At which pressure does the volume per atom of SrFe2As2 (I4/mmm) reach 16.749 Å³, within 0.100 Å³? Calculations with PET-OMAD-S in UPET can answer this. Runs were possible at a fixed set of settings only. These were 0, 2.5, 5 and 10 GPa.

The first run is at 0 GPa. It gives 17.381 Å³. The search tries 2.5 GPa next and gets 16.681 Å³. The reason for this choice is simple. The value was too high, and pressure lowers the volume per atom. The target is reached, and the search ends after two runs.